### Choice of pressure for a target band gap in Zr2HfTiO8 (Pmm2)

For Zr2HfTiO8 (Pmm2) I look for the pressure that brings the band gap to 2.175 eV within 0.007 eV. The runs are SCAN calculations done in VASP 6.6.1. Before these calculations I relaxed the crystal structures with a different method, PBEsol. I can only run calculations at the following settings: 0, 3, 6 and 12 GPa.

I start at 0 GPa and obtain 2.101 eV.

The first run used a setting at one end of the available range, and its result was too low. Only the settings on one side of it are left, so I run 3 GPa next. It gives 2.135 eV.

A straight line through the last two runs reaches the target at about 6.5 GPa. The nearest setting available is 6 GPa, which gives 2.170 eV.

This meets the target of 2.175 eV within the tolerance, so no further run is needed.